The target is a mean nearest-neighbour distance of 2.3556 Å for VAlSe2O2 (P-6m2), within 0.0010 Å. I varied the pressure and calculated each setting with PBE+D3(BJ) in VASP. I can only run it at 0, 2, 4 and 6 GPa.

At 0 GPa, the first result is 2.3645 Å. Right now the value is too high. Since pressure usually brings the atoms closer together, I moved to 4 GPa. The value there is 2.3470 Å.

From the last two runs, a linear estimate gives about 2.0 GPa. The closest available choice is 2 GPa. The result there is 2.3551 Å. This is close enough to 2.3556 Å. The search ends after three runs.